### The maximum zone-centre phonon frequency without LO shift of crystals of space group P-4m2 that contain selenium: locating a target value

Among 11 crystals of space group P-4m2 that contain selenium, one is to be found whose maximum zone-centre phonon frequency without LO shift equals 234 cm⁻¹ within a tolerance of 5 cm⁻¹. The candidates are calculated one after another, with PBEsol in GPAW. The volume per atom of each candidate is known from earlier calculations and is listed in the table below.

```
candidate	volume per atom (Å³)
CsKZnSe2	31.1
HgCdSe2	28.5
Zn2SeS	20.7
Hg2TeSe	31.7
InCuSe2	24.1
Cd2TeSe	30.8
Hg4Te3Se	33.1
Zn2TeSe	25.0
Mg4Te3Se	31.4
ZnCdSe2	25.0
ZnPbSe2	29.5
```

Earlier results for crystals of space group P-4m2 that contain selenium show that those with a larger volume per atom mostly have a lower maximum zone-centre phonon frequency without LO shift. This is used to guide the choice of the next candidate. A first calculation is made for ZnCdSe2, giving 204 cm⁻¹. The value lies below the target. A candidate with a smaller volume per atom is therefore needed, and InCuSe2, with 24.1 Å³, is calculated, giving 208 cm⁻¹. As the result is too low, Zn2SeS is taken next, its volume per atom of 20.7 Å³ being smaller. The calculation gives 287 cm⁻¹. On the basis of the results obtained and the rule used to guide the search, the required crystal is expected to have a volume per atom between 20.7 Å³ and 24.1 Å³. None of the candidates not yet calculated falls within this interval. The closest value found is that of InCuSe2, 208 cm⁻¹, and the search is therefore ended after three runs.